Which of 10 crystals of space group Cm has a minimum direct gap of 2.41 eV, within 0.20 eV? Candidates are calculated one by one, using HSE06@PBE in GPAW. The geometries used here are those obtained from an earlier relaxation with r2SCAN. The candidates and their known mean atomic masses are listed below.

```
candidate,mean atomic mass (u)
Al3GaO6,24.67
Ge2Sb2Te4Se,108.68
Ge2SnS3,60.02
Al3InO6,29.18
Ge2SnSe3,83.48
Al6AsP5,32.64
Ge2SnTe3,107.80
AlGaB2N4,21.79
Zn2Cd3HgSe6,95.20
GaIn3As2P2,78.25
```

The selection draws on earlier results for crystals of space group Cm, in which a higher mean atomic mass has mostly been accompanied by a smaller minimum direct gap.

1. The first candidate is Ge2SnSe3, with a minimum direct gap of 0.48 eV.
2. Next comes Ge2SnS3, chosen for its lower mean atomic mass of 60.02 u because the last result was too low, and it yields 0.72 eV.
3. The value falls short of the target. We therefore moved to Al6AsP5, whose mean atomic mass is lower at 32.64 u, and obtained 2.45 eV.

This crystal meets the requirement, and no further candidates need checking.